Our target is a lattice parameter c of 11.316 Å for Sb2Se3 (Pnma), within 0.020 Å, and the setting to vary is the share of Se replaced by S. Each run is a PBE+D3(BJ) calculation in VASP. The choice is limited, as the calculations can be carried out only at 0, 16.7, 58.3, 91.7 and 100 %.

We begin at 91.7 %, which yields 10.942 Å.

That is too low, and a single run does not show which way to go, so a second is made at 58.3 %. It gives 11.040 Å.

That moved in the right direction but fell short, so we go further, to 0 %, and get 11.325 Å.

That lies within the tolerance, and no further runs are needed.

To hit 11.316 Å exactly, interpolation between the runs suggests a setting of about 1.84 %.